This page records a search among 13 crystals that contain gallium for a band gap of 1.950 eV, with a tolerance of 0.100 eV. Each candidate is calculated in turn with r2SCAN in GPAW 26.7.0. For the structures, we used geometries relaxed with PBEsol. The table below gives the mean atomic mass of each candidate, which is already known.

| candidate | structure | mean atomic mass (u) |
|---|---|---|
| Ga2InSb3 | I-4m2 | 103 |
| Al3GaP4 | P-43m | 34 |
| GaCu2AgTe4 | I-42m | 102 |
| Mn4GaCo2Si | P-4m2 | 54 |
| Al2GaAs3 | Cc | 58 |
| AlGa2P3 | P6_3mc | 43 |
| GaFe3 | Cu3Au type | 59 |
| AlGa2SbAs2 | P3m1 | 73 |
| BaLiGaP2 | I-4m2 | 55 |
| GaAlN2 | F-43m | 31 |
| GaCo4Ni3 | P4/mmm | 60 |
| Al2GaN3 | I-4m2 | 28 |
| Al2Ga3InAs6 | P3m1 | 69 |

The choice is guided by earlier results for crystals that contain gallium, in which candidates with a higher mean atomic mass mostly have a smaller band gap.

1. For AlGa2SbAs2, the first candidate, the calculated band gap is 0.295 eV.
2. Too low, then, so we look for a lower mean atomic mass and pick AlGa2P3 (43 u). The result is 1.777 eV.
3. From a straight line through the last two results, the mean atomic mass we want is about 39 u. The nearest remaining candidate is Al3GaP4 (34 u), giving 1.955 eV.

The result meets the target of 1.950 eV, so this is the crystal we wanted.